At which thickness of a film with (111) faces does the band gap of Na2S (antifluorite) come to 3.07 eV, within 0.01 eV? HSE03 calculations in VASP 6.6.1 were used to find out. Before these calculations, all structures were relaxed with r2SCAN. The calculations could be set up at 3.8, 7.5, 11.3 and 15.1 Å and at no other settings.

The first run, at 3.8 Å, gave 2.95 eV.

The search started from an end setting, where the value was found to be too low. This left settings on one side only. 7.5 Å followed and yielded 3.07 eV.

This satisfied the target value, 3.07 eV, within the tolerance. The search was stopped after two runs.